We have 13 crystals of space group P4/nmm, and we want the one whose maximum zone-centre phonon frequency without LO shift comes to 1246.2 cm⁻¹, give or take 20.0 cm⁻¹. Each candidate gets its own PBEsol calculation in the unnamed plane-wave code. We start from what earlier calculations tell us about the volume per atom of each candidate:

| candidate | volume per atom (Å³) |
|---|---|
| LaRuC | 18.808 |
| TaNbC2 | 10.977 |
| CaZnBiF | 20.381 |
| LiAlGe | 17.957 |
| TiAg | 16.619 |
| LiNiBC | 10.725 |
| YInPt2P | 19.129 |
| TaNbN | 12.853 |
| MnZnGe | 14.077 |
| HfTaC2 | 11.526 |
| WSiGe | 14.137 |
| ThSbSe | 25.800 |
| Lu2BiP | 27.288 |

For crystals of space group P4/nmm, earlier results suggest that a larger volume per atom mostly goes with a lower maximum zone-centre phonon frequency without LO shift. That tells us which candidate to try.

1. Starting with WSiGe, the maximum zone-centre phonon frequency without LO shift is 406.2 cm⁻¹.
2. As the result falls short of the target, LiNiBC, with a smaller volume per atom of 10.725 Å³, is calculated next and gives 1236.0 cm⁻¹.

That matches the target of 1246.2 cm⁻¹, and we can stop after two runs.